One by one, 15 crystals that contain selenium are calculated with PET-OMat-S in UPET 0.3.1, with the goal of finding a maximum zone-centre phonon frequency without LO shift of 159.13 cm⁻¹ within 10.00 cm⁻¹.

For each candidate, the table below lists the mean nearest-neighbour distance obtained in earlier calculations.

\begin{tabular}{lr}
\hline
candidate & mean nearest-neighbour distance (Å) \\
\hline
Cd4HgTe4Se (R3m) & 2.81 \\
Sb2As2Te4SeS (Imm2) & 2.88 \\
BaZnTeSe (R3m) & 2.98 \\
In2SeS (Pmn2\_1) & 2.59 \\
Pb2TeSe (P3m1) & 3.03 \\
Ge5Se4S (R-3m) & 2.80 \\
Ru3Te5Se (Cm) & 2.60 \\
K5LiSe3 (P-62m) & 2.95 \\
SrAlGaSe4 (P4/nbm) & 2.55 \\
Zn6SnSe7 (I4/mmm) & 2.64 \\
Zn4Hg2SeS5 (P3m1) & 2.41 \\
MgNiSe2 (Cm) & 2.40 \\
ZnCd5Se4S2 (P3m1) & 2.59 \\
GeSn2Te2Se (P3m1) & 2.94 \\
Be4Se3S (P-43m) & 2.18 \\
\hline
\end{tabular}

Earlier results for crystals that contain selenium show that those with a larger mean nearest-neighbour distance mostly have a lower maximum zone-centre phonon frequency without LO shift. This trend guides the choice among the candidates. We begin with Ge5Se4S, for which the calculation gives 222.05 cm⁻¹. As the value is too high, the next candidate should have a larger mean nearest-neighbour distance. For GeSn2Te2Se, with 2.94 Å, the calculation gives 157.39 cm⁻¹. With GeSn2Te2Se at 157.39 cm⁻¹, the target is met.